## Searching selenium-doped crystals for a wanted substitution energy

This search asks which of 15 selenium-doped crystals reaches a substitution energy of 1.127 eV, within 0.200 eV. We use MACE-MPA-0 in MACE and calculate one candidate at a time. For each candidate, the distance to the site's neighbours is known from previous calculations. These values are collected here.

```
candidate  crystal structure                                                                defect  mean distance to neighbours (Å)
AlB2Sb2As               P3m1                                            Se-doped, cell of 24 atoms                           2.2983
Sn4As3P                Pm-3m                                            Se-doped, cell of 32 atoms                           2.9755
AlAgO2                  R-3m                                            Se-doped, cell of 52 atoms                           2.3711
Ca2ZrHfS6                 R3                                            Se-doped, cell of 30 atoms                           2.8382
Ga3As2P                 P3m1  Se-doped, +0.5% biaxial strain in the (0001) plane, cell of 24 atoms                           2.5920
Ga4SbAsP2                R3m                                            Se-doped, cell of 32 atoms                           2.5819
MgSiO3                  Pnma                                            Se-doped, cell of 40 atoms                           2.3237
Ga2PN                     Cm                                            Se-doped, cell of 32 atoms                           2.4805
GaIn4SbP4                R3m                                            Se-doped, cell of 30 atoms                           2.7242
Y2C2IBr                    –                                     Se-doped, sheet, cell of 24 atoms                           2.8113
GaInN2                   R3m                                            Se-doped, cell of 28 atoms                           2.4975
MnS                     R-3m                                            Se-doped, cell of 28 atoms                           2.6601
Ag3AsS4               Pmn2_1                                            Se-doped, cell of 32 atoms                           2.5997
SiO2                      P1                                            Se-doped, cell of 60 atoms                           2.2706
Ge3N4                 P6_3/m                                            Se-doped, cell of 42 atoms                           1.8950
```

For selenium-doped crystals, earlier results show that the distance to the site's neighbours and the substitution energy mostly move in opposite directions, so that a larger distance to the site's neighbours goes with a lower substitution energy. We used this trend to pick the next candidate.

1. First we calculate Se-doped Ag3AsS4, which gives 0.043 eV.
2. That lies below the target, so we move to Se-doped GaInN2, which has a smaller distance to the site's neighbours of 2.4975 Å. The calculation gives 1.230 eV.

This crystal is therefore the one we set out to find, with 1.127 eV as the target, and no further candidates needed checking.